Searching films that contain aluminium for a target ionisation energy

Among 11 films that contain aluminium, we search for an ionisation energy of 4.767 eV, with a tolerance of 0.060 eV. The ionisation energy is calculated for one candidate after another, with PBE in SIESTA. The structures used here come from an earlier relaxation with LDA.

Below is the band gap of each candidate. These numbers are from earlier calculations.

<table>
<tr><th>candidate</th><th>crystal structure</th><th>film</th><th>band gap (eV)</th></tr>
<tr><td>Ga3AlAs4(010)</td><td>Cm</td><td>4.0 Å</td><td>1.92</td></tr>
<tr><td>ScAlN2(10-10)</td><td>R-3m</td><td>3.5 Å</td><td>1.78</td></tr>
<tr><td>ScAlO3(11-20)</td><td>R3c</td><td>5.0 Å</td><td>4.06</td></tr>
<tr><td>Al4InSbAs4(010)</td><td>Imm2</td><td>4.1 Å</td><td>1.50</td></tr>
<tr><td>Sc2AlIn3N6(010)</td><td>C2/m</td><td>9.5 Å</td><td>0.69</td></tr>
<tr><td>AlInSbAs(11-20)</td><td>P3m1</td><td>8.5 Å</td><td>1.09</td></tr>
<tr><td>AlIn4As2P3(11-20)</td><td>R3m</td><td>8.2 Å</td><td>1.29</td></tr>
<tr><td>GaAlSb2(11-20)</td><td>R3m</td><td>8.6 Å</td><td>0.68</td></tr>
<tr><td>Al3BAs4(11-20)</td><td>R3m</td><td>9.6 Å</td><td>0.49</td></tr>
<tr><td>ScZnAlO4(11-20)</td><td>R3m</td><td>8.0 Å</td><td>3.36</td></tr>
<tr><td>AlGa4As3P2(11-20)</td><td>R3m</td><td>3.9 Å</td><td>1.78</td></tr>
</table>

Among films that contain aluminium, a larger band gap mostly goes with a higher ionisation energy. This is known from earlier results. It guided my choice.

For AlIn4As2P3(11-20), the first candidate, we get 5.060 eV. This is too high. So we pick a crystal with a smaller band gap: Sc2AlIn3N6(010), with 0.69 eV. It gives 3.781 eV. A linear estimate from the last two results gives a band gap of about 1.15 eV. AlInSbAs(11-20) is the closest of the remaining candidates, with 1.09 eV. It gives 4.786 eV. This result is within the tolerance, so the search is over. This is the crystal we wanted.